**Looking through crystals that contain phosphorus for a set value of density**

This search goes through 15 crystals that contain phosphorus one at a time, calculating the density with PBE in VASP, until one reaches 4.563 g/cm³ within 0.100 g/cm³. Below, for each candidate, is its mean atomic mass, which is known beforehand.

```
candidate             mean atomic mass (u)
In2SbP (R-3m)                        95.59
BSbP2 (P-4m2)                        48.63
Al2SbP2N (I-4m2)                     41.95
AlGa4P5 (R3m)                        46.07
ZrCoP (half-Heusler)                 60.38
CaPd2P2 (I4/mmm)                     62.97
AlIn7As2P6 (C2)                      72.90
Al3SbP2 (Imm2)                       44.11
Al5GaSb3As2P (Pm)                    62.56
In7Sb4P3 (Imm2)                      98.84
Ga2AsP (Pmc2_1)                      61.34
VCrP2 (Imm2)                         41.22
Zn2HgSn3P6 (P-4m2)                   72.78
GaB2P3 (P3m1)                        30.71
P2TeO8 (Pnnm)                        28.87
```

Earlier results for crystals that contain phosphorus show that those with a higher mean atomic mass mostly have a higher density, which guides the choice here.

The calculation for In7Sb4P3, the first candidate, gives 5.141 g/cm³. That is too high, so a crystal with a lower mean atomic mass is next: In2SbP, whose mean atomic mass is 95.59 u. It gives 6.335 g/cm³. In2SbP went the wrong way, contrary to the rule of thumb. Clearly mean atomic mass does not settle the matter on its own, and we carry on. Since that is too high, Ga2AsP is run next for its lower mean atomic mass (61.34 u). It gives 4.583 g/cm³. This crystal is the one sought, and the search ends.